Using PBE in VASP, we search for the biaxial strain in the (110) plane at which CsTlF3 (Fm-3m) has a strain normal to the plane of -1.811 %, to within 0.200 %. Calculations are available only at -1.6, -0.8, +0.8 and +1.6 %.

Starting at -1.6 %, we obtain 1.734 %. It is known that a crystal that is stretched in a plane usually gets thinner across it. As the result was too high, the search moved to +0.8 % and obtained -0.855 %. Drawing a straight line through the last two results gives about +1.69 % for the target. At +1.6 %, the nearest setting available, the result is -1.695 %. This result lies within the tolerance, which ends the search after three runs.